For GeTe (single layer) I look for the biaxial strain in its plane at which the ionisation energy comes to 4.31 eV, within 0.03 eV, using HSE06@PBE calculations in GPAW. For the structures I relied on a prior relaxation with r2SCAN, a separate method from the one behind these numbers. Runs are possible at -1, 0, +1 and +2 %, and at no other settings.

The first run, at -1 %, gives 4.21 eV. My first run used a setting at one end of the range, and the value came out too low. That leaves settings on one side only, so I try +1 % next, which gives 4.53 eV. The linear estimate from the last two runs is about -0.4 %. The nearest setting I can use is 0 %, and there I obtain 4.38 eV. Between -1 % and 0 % there is no further setting to try, and the target 4.31 eV lies between their results. Neither result is within the tolerance. I take 0 % as the closest, giving 4.38 eV, and estimate by a straight line that -0.4 % would hit the target.